MgVO2 (C2/m): adjusting strain along [100] under uniaxial stress to reach a wanted maximum zone-centre vibration frequency

We want to find the strain along [100] under uniaxial stress at which MgVO2 (C2/m) has a maximum zone-centre vibration frequency of 572.2 cm⁻¹, within 0.7 cm⁻¹. The runs are done with HSE06, using the unnamed plane-wave code. The calculations are limited to a fixed set of settings, namely -1, 0, +1 and +2 %, and no values in between are available.

Starting at +2 %, we find 567.0 cm⁻¹. The first run used a setting at one end of the available range, and its value came out too low. Only settings on one side remain, so the next run uses 0 %. It gives 576.6 cm⁻¹.

A straight line through the last two runs reaches the target at about +0.9 %. The nearest available setting is +1 %, and it gives 571.7 cm⁻¹. That meets the tolerance, and we can stop after three runs.